The goal was to find, among 14 crystals that contain mercury, a crystal with a density of 6.370 g/cm³, give or take 0.200 g/cm³. Candidates were calculated one by one with PBE in VASP.

Before the search, the mean atomic mass was on hand for all candidates:

```
candidate     structure  mean atomic mass (u)
Zn5HgTe6           P3m1                 107.8
MgZn2Hg2S5         Imm2                  71.7
ZnHgSb           P4/nmm                 129.2
Cd2HgTe3           C222                 134.7
HgSnBi2             R3m                 184.3
Cs2CdHgF6         Fm-3m                  69.3
AgHg          CsCl type                 154.2
CsK3Hg4Sb4         P2/m                 128.3
LiSmHg2         Heusler                 139.6
Zn2Hg3Pb3Se8       Cmm2                 124.1
Ti2HgN2            P4mm                  64.9
Hg3PbTe2Se2         R3m                 152.8
Cd2HgTe2S          P3m1                 118.8
Zn2Cd2HgS5           Cm                  71.6
```

Earlier results for crystals that contain mercury showed that those with a higher mean atomic mass mostly had a higher density, and this guided the choice.

1. The first candidate was Hg3PbTe2Se2, with a density of 9.030 g/cm³.
2. With the result too high, the next pick was Zn5HgTe6, whose mean atomic mass was lower at 107.8 u. It gave 5.826 g/cm³.
3. A straight line through the last two results put the target at a mean atomic mass of about 115.4 u. Of the remaining candidates, Cd2HgTe2S came nearest, with 118.8 u, and it gave 5.997 g/cm³.
4. Joining the last two results with a straight line suggested a mean atomic mass near 142.8 u. LiSmHg2, at 139.6 u, was the nearest remaining choice and gave 9.292 g/cm³.
5. A linear estimate from the last two results pointed to a mean atomic mass of roughly 121.2 u. The closest candidate left was Zn2Hg3Pb3Se8 (124.1 u), which gave 6.403 g/cm³.

This crystal met the target, and the search ended there.